The goal is a band gap of 2.96 eV, with a tolerance of 0.10 eV, among 13 crystals that contain scandium. We work through them one by one with PBE calculations in CP2K. The table below lists the formation energy for every candidate, taken from earlier calculations.

```
candidate                  formation energy (eV/atom)
ScInO3 (R-3c)                                   −2.40
ScCu2PS2 (I4/mmm)                               −0.55
ScTaGePb3 (C2)                                   0.16
Li3ScMo2As2O14 (P-1)                            −1.92
ScTaGe4 (F222)                                  −0.31
ScAlIn4N6 (Cm)                                  −0.44
Sc2ZnO4 (spinel)                                −2.92
Sc2HfSiO7 (Cm)                                  −3.30
Lu2ScAlO6 (P4/mmm)                              −2.96
ScGaO3 (cubic perovskite)                       −1.50
Sc5GaN6 (C2/m)                                  −1.64
ScTaSn2O6 (P4/mmm)                              −2.27
ScTiSO6 (P312)                                  −2.07
```

For crystals that contain scandium, the formation energy and the band gap have mostly moved in opposite directions in earlier results: a higher formation energy, a smaller band gap. That tells us where to look next. The first candidate is ScTaSn2O6, which gives 1.65 eV. Too low. We go to a lower formation energy and take Sc2HfSiO7, whose formation energy is −3.30 eV/atom. That gives 4.40 eV. A linear estimate from the last two results points to a formation energy of roughly −2.76 eV/atom. So we take Sc2ZnO4, whose formation energy is −2.92 eV/atom, and get 2.96 eV. The result for Sc2ZnO4 is 2.96 eV, which meets the target after three runs altogether.